Li2O (antifluorite): finding the thickness of a film with (110) faces that gives a wanted minimum direct gap

The aim here is to find the thickness of a film with (110) faces at which Li2O (antifluorite) has a minimum direct gap of 3.354 eV, to within 0.010 eV. The runs were done with PBE in Quantum ESPRESSO 7.5. Calculations are available only at the following settings: 4.9, 8.2, 11.5 and 14.7 Å.

The search begins at 4.9 Å, which gives 3.150 eV. The first run sat at one end of the available settings and its value came out too low. That leaves only the settings on one side, so the next run uses 8.2 Å, which gives 3.352 eV. That meets the target within the tolerance, which ends the search after two runs.